Here's the question. At what share of Se replaced by S does the lattice parameter b of MgCd4HgSe6 (Cm) reach 4.33 Å, within 0.01 Å? We answer it with SevenNet-0 calculations in SevenNet 0.13.0. Runs are possible at 0, 33.3, 50, 83.3 and 100 %. That's the full list.

Let's begin at 50 %. We get 4.28 Å.

That's too low. One run doesn't tell us which way to go. So we try 33.3 % next. It gives 4.32 Å.

That is within the tolerance. We stop here.